For CO2 (Pa-3), we search for the pressure that gives a lattice parameter a of 5.208 Å, with a tolerance of 0.030 Å. The calculations use HSE06+D3 in VASP. Runs can only be done at the following settings: 0, 2, 4 and 8 GPa.

The first setting is 0 GPa, which gives 5.664 Å. A value that is too high has to be corrected, and because pressure usually shortens the lattice parameters, the correction means going to 4 GPa. That run gives 5.229 Å. This is within the tolerance of the target, so the search stops here.